We now use the unnamed code and r2SCAN to find out at what thickness of a film with (110) faces the mean nearest-neighbour distance of Ra (bcc) comes to 4.5176 Å, allowing a tolerance of 0.0030 Å. Runs are possible at 7.2, 10.7, 14.3 and 17.9 Å, and at no other settings in between or beyond these.

We begin at 14.3 Å, which gives 4.5090 Å. This is below the target. To see which way to move, we need a second run, so we try 7.2 Å and get 4.4438 Å. That step took us away from the target, so the next run is at 17.9 Å, on the other side. This gives 4.5169 Å. This lies within the tolerance, so the search is finished after three runs.